The goal is to find which of 13 films that contain antimony has a maximum atomic spin moment of 3.22 μB, within 0.08 μB. The maximum atomic spin moment is calculated with PBE in the unnamed plane-wave code, one candidate at a time. Earlier calculations give the mean nearest-neighbour distance for every candidate. We collect them in the following table.

| candidate | crystal structure | film | mean nearest-neighbour distance (Å) |
|---|---|---|---|
| Fe3Ni2Sb10(001) | – | 8 Å, Ni at the surface | 2.492 |
| Cr2Fe3Sb10(001) | – | 8 Å, Cr at the surface | 2.571 |
| CrSb2(010) | Pnnm | 6.9 Å | 2.761 |
| Fe3Co2Sb10(001) | – | 8 Å, Co at the surface | 2.497 |
| CaEuSb4(010) | – | 9 Å, Eu at the surface | 3.022 |
| Mn4Al2PbSb(100) | – | 10 Å, Pb at the surface | 2.583 |
| Mn4Al2SbAs(100) | – | 10 Å, As at the surface | 2.540 |
| MnCrAlSb(001) | P2_1 | 5.0 Å | 2.635 |
| Mn2AlSb(001) | P2_1 | 9.9 Å | 2.583 |
| Ba2TiMnSb4(100) | I-4m2 | 4.4 Å | 2.920 |
| CrSb(10-10) | NiAs type | 7.0 Å | 2.713 |
| Mn4Al2BiSb(100) | – | 10 Å, Bi at the surface | 2.594 |
| TiMnSbAs(11-20) | P3m1 | 7.5 Å | 2.545 |

Earlier results for films that contain antimony show a trend. Those with a larger mean nearest-neighbour distance mostly have a larger maximum atomic spin moment. We use this to guide the choice.

First, TiMnSbAs(11-20) is calculated. The result is 3.51 μB. Since the value is too high, the search moves to a smaller mean nearest-neighbour distance. The next candidate is Fe3Co2Sb10(001), with 2.497 Å. It gives 1.41 μB. A linear estimate from the last two results gives a mean nearest-neighbour distance of about 2.538 Å. The closest remaining candidate is Mn4Al2SbAs(100), at 2.540 Å. Its result is 3.29 μB. The target of 3.22 μB is met within the tolerance. The search over crystals took three runs.